Here's the question. We have 10 crystals of space group I4/mmm that contain chlorine. Which one has a shear modulus of 21.37 GPa, within 0.50 GPa? We calculate the shear modulus with PBEsol in VASP, one candidate at a time. Here is what earlier calculations give for the volume per atom of each candidate.

```
candidate    volume per atom (Å³)
Li3BrCl2                    17.48
Mg3H2Cl4                    21.41
Bi2Cl5F                     35.39
CsAuCl3                     29.03
Ba3In2Cl2O5                 18.73
K2Na2HCl3                   25.34
K2CdCl4                     29.50
Li3Cl2F                     14.18
Ag3BrCl2                    21.11
K3BrCl2                     32.13
```

Earlier results for crystals of space group I4/mmm that contain chlorine show a pattern. Those with a larger volume per atom mostly have a lower shear modulus. We use that to pick the next candidate. The first run is CsAuCl3, and it gives 7.12 GPa. Below target. Next is Li3BrCl2, whose volume per atom is smaller, at 17.48 Å³. We get 21.61 GPa. That is within the tolerance of the target. So we have found it, after two runs.